Search over biaxial strain in the (001) plane for a chosen effective electron mass of ZrSi2O6 (C222)

The task is to find the biaxial strain in the (001) plane at which ZrSi2O6 (C222) has an effective electron mass of 0.63 mₑ, to within 0.01 mₑ. I use r2SCAN in VASP 6.6.1 for the runs. Only the following settings can be used for a run: 0, +1.2, +2.4 and +3.6 %.

The first run, at 0 %, gives 0.60 mₑ. Because the first run, at the end of the range, gave a value that was too low, I could only move in one direction. I chose +1.2 % and obtained 0.61 mₑ.

A linear estimate from the last two runs puts the target near +3.6 %, so I run at +3.6 %, the closest setting available. It gives 0.68 mₑ. From the last two runs, a linear estimate gives roughly +1.9 %. I use +2.4 %, as close as the settings allow, and get 0.64 mₑ. This result is close enough to the target of 0.63 mₑ, and I end the search after four runs.